For NbWAsP3 (Cm), the mean nearest-neighbour distance is to be brought to 2.4258 Å, within 0.0040 Å, by choice of pressure. Each run is a calculation with PET-OMAD-S in UPET. The set of settings for which results can be obtained is limited to 0, 4, 8 and 16 GPa.

First run: 0 GPa, result 2.4327 Å.

The value so far is too high. Since pressure usually brings the atoms closer together, the next run uses 4 GPa. It gives 2.4142 Å. Result: no setting is within the tolerance. The target 2.4258 Å is bracketed by the neighbours 0 GPa and 4 GPa, but both miss it. Closest: 0 GPa, with 2.4327 Å. Linear estimate for the target: about 1.5 GPa.